# A crystal with a set band gap among crystals that contain germanium

Goal: among 12 crystals that contain germanium, one with a band gap of 1.633 eV, within 0.100 eV. Candidates run one by one with PBE in GPAW. All structures had been relaxed with PBEsol before these calculations. Mean atomic mass is known for all candidates and listed here:

```
candidate,mean atomic mass (u)
Si3Ge5 (Pmm2),56
SiGeSn2O8 (C2),39
ZrNiSiGe (Pmn2_1),63
HfNi2PdGe2 (P4mm),91
HfGeO4 (Cmmm),53
In2Cd3GeO8 (Cm),55
TiWSi2Ge2 (F222),72
Zn4SiGeO8 (I-4),35
Ti2W2Si3Ge (Pm),78
GeSb2Se4 (I-4m2),90
Ti3GeO8 (Cmmm),29
MgGeO2 (Amm2),32
```

The choice is guided by earlier results for crystals that contain germanium: where the mean atomic mass is higher, the band gap is mostly smaller.

Beginning with Si3Ge5, the result is 0.527 eV. The result is too low, so MgGeO2 follows, its mean atomic mass lower at 32 u. Result 1.035 eV. That is too low, so the next candidate has a lower mean atomic mass: Ti3GeO8, with 29 u. It gives 1.564 eV. That meets the target. The search ends with this crystal after three runs.